# Pressure needed for a given band gap in HfPbO3 (cubic perovskite)

Search over pressure for HfPbO3 (cubic perovskite). Target band gap: 2.491 eV ± 0.005 eV. Method PBE, program Quantum ESPRESSO. Runs are possible only at 0, 2, 4 and 6 GPa.

Starting at 0 GPa: 2.394 eV.

Too low on the first run, which already used an extreme setting. The search can only continue on the opposite side. 2 GPa gives 2.431 eV.

A straight line through the last two runs reaches the target near 5.2 GPa. Nearest available setting 6 GPa gives 2.493 eV.

The target is met within tolerance after three runs. No further runs.